# Search among crystals of two elements for a given effective hole mass

Out of 10 crystals of two elements, I want one whose effective hole mass comes to 0.32 mₑ within 0.03 mₑ. The calculations use PBEsol in Elk 10.4.9, and I do them for one candidate at a time. Before these calculations, all structures had been relaxed with PBE.

I collected the minimum direct gap of the candidates from earlier calculations in the following table.

| candidate | structure | minimum direct gap (eV) |
|---|---|---|
| Cs3Sb | Fm-3m | 0.9 |
| MgO | rock salt | 4.4 |
| Y2O3 | P-3m1 | 4.3 |
| CdSe | wurtzite | 0.4 |
| Si2Ge | I-4m2 | 0.5 |
| CaO | rock salt | 3.9 |
| CaS | rock salt | 3.1 |
| CaSe | rock salt | 2.9 |
| Sn3As4 | P-43m | 0.4 |
| AlN | wurtzite | 3.9 |

My choice follows a trend from earlier results for crystals of two elements: a larger minimum direct gap mostly means a larger effective hole mass.

I began with CdSe. Its effective hole mass comes out as 0.15 mₑ. Since the result is below the target, I picked a crystal with a larger minimum direct gap: Cs3Sb, at 0.9 eV. It gives 0.74 mₑ. Linear estimate from the last two results: a minimum direct gap of about 0.5 eV. Nearest remaining candidate: Si2Ge, with 0.5 eV. Result: 0.17 mₑ. After three runs, I have no candidate to propose. The results and the rule I followed point to a minimum direct gap between 0.5 eV and 0.9 eV for the wanted crystal, yet every untried candidate lies outside that range. Of the crystals computed, Si2Ge came closest, with 0.17 mₑ.